### AlW2N3 (Immm): finding the pressure that gives the wanted density

Goal: a density of 13.236 g/cm³ for AlW2N3 (Immm), within 0.030 g/cm³, by adjusting the pressure. Calculations: PBEsol, VASP. I have 0, 4, 8, 12 and 16 GPa to choose from when setting up runs, and nothing in between.

I began with 0 GPa and got 12.821 g/cm³. The result so far is too low. Since pressure raises the density, I moved to 4 GPa, which gives 12.966 g/cm³. The linear estimate from the last two points is about 11.4 GPa. I ran the closest available setting, 12 GPa, and got 13.240 g/cm³. That is within the tolerance, so the search ends here.